Consider Nb3Co2NiRu6 (Pmm2). Calculations with PET-OMat-S in UPET are used to find the pressure at which its lattice parameter c equals 11.36 Å, to within 0.01 Å. Runs are available only at 0, 4, 8 and 12 GPa, and no intermediate settings may be used.

The first run, at 0 GPa, gives 11.41 Å.
So far the value is too high. Since pressure usually shortens the lattice parameters, the next setting should lie on the side that corrects this, and we therefore try 8 GPa, which gives 11.30 Å.
If the last two results are joined by a straight line, the target falls at about 3.6 GPa. We calculate at 4 GPa, the available setting nearest to it, and get 11.36 Å.
This falls within the tolerance, and with it the search ends after three runs in all.